The aim was a mean nearest-neighbour distance of 2.5450 Å for Al2Tl2Se3S (P3m1), with a tolerance of 0.0009 Å, reached by varying the strain along [1-100] under uniaxial stress. All runs were done in VASP at the PBE+D3(BJ) level. Runs were available for -2.4, -1.6, -0.8 and 0 %, and only for these.

Starting at 0 %, the calculation returned 2.5568 Å. It is known that stretching a crystal usually moves its atoms apart. With the value too high, −0.8 % was chosen next and gave 2.5517 Å. A linear estimate from the last two runs put the target at about −1.85 %. The run was made at −1.6 %, the closest setting available, and gave 2.5467 Å. The direction was right but the target was not yet reached, so a run at −2.4 % followed, giving 2.5421 Å. Neither −2.4 % nor −1.6 % gave a result within the tolerance, although the target of 2.5450 Å lay between their results and no available setting lay between them. The closest result was 2.5467 Å, for −1.6 %. A straight line between the two results reached the target at about −1.90 %.